The task in this entry is to find the share of Ni replaced by Pt at which the density of NiSi2 (fluorite) comes to 8.33 g/cm³, with a tolerance of 0.20 g/cm³. I use PBEsol in VASP. The available settings are limited to 0, 25, 50, 75 and 100 %. No other settings can be run.

I start at 25 % and obtain 5.96 g/cm³.
This lies too low, but from one point I cannot tell which way the setting should move. A second run at 75 % gives 7.90 g/cm³.
The last step went the right way but not far enough, so I go on to 100 %. It gives 8.74 g/cm³.
Since the settings 75 % and 100 % are adjacent and bracket 8.33 g/cm³ without either coming within the tolerance, no setting satisfies the target. I take 100 %, with 8.74 g/cm³, as the closest result. Linear interpolation between the two suggests about 88 %.

For reference, here are all the runs described so far, in the order they were made.

| share replaced (%) | density (g/cm³) |
|---|---|
| 25 | 5.96 |
| 75 | 7.90 |
| 100 | 8.74 |